Using VASP and PBEsol, a series of runs was performed on GaInP2 (R3m) to locate the pressure at which its lattice parameter c equals 19.6380 Å within 0.0060 Å. The setting may take the values 0, 0.5, 1 and 1.5 GPa and no others.

Starting at 0 GPa, the calculation returns 19.6770 Å. The result up to this point is too high. Given that pressure usually shortens the lattice parameters, the setting 1 GPa is taken next, and it gives 19.5979 Å. A straight line through the last two runs reaches the target at about 0.49 GPa. The nearest available setting, 0.5 GPa, gives 19.6372 Å. This value meets the target within the tolerance, and the search is therefore complete.